### Search over biaxial strain in the (11-20) plane for a set density of Al2Ga2InN5 (R3m)

Goal for Al2Ga2InN5 (R3m): find the biaxial strain in the (11-20) plane that gives a density of 5.45 g/cm³, to within 0.01 g/cm³. Runs are done in VASP at the PBEsol level. The available settings are -2.4, -1.6, -0.8 and 0 %, and no others can be run.

First run at -2.4 %: 5.50 g/cm³. Current value too high. As stretching a crystal usually lowers its density, -0.8 % is the setting to try now. It gives 5.39 g/cm³.

Drawing a straight line through the two latest results points to roughly -1.67 %. At -1.6 %, the nearest setting, the value is 5.45 g/cm³. That is within the tolerance of the target, so the search stops here.

Below are the runs, in the order they were done.

<table>
<tr><th>strain (%)</th><th>density (g/cm³)</th></tr>
<tr><td>-2.4</td><td>5.50</td></tr>
<tr><td>-0.8</td><td>5.39</td></tr>
<tr><td>-1.6</td><td>5.45</td></tr>
</table>